Target: mean nearest-neighbour distance of CuSbBr4 (P2/m) at 2.5472 Å ± 0.0030 Å. Variable: pressure. Method LDA, program VASP. Runs are available only at 0, 1, 2 and 4 GPa.

Initial setting 2 GPa, result 2.5753 Å.

Value so far is too high. Since pressure usually brings the atoms closer together, the next setting is 4 GPa, which gives 2.5476 Å.

This is within the tolerance around the target of 2.5472 Å, so the search ends here after two runs.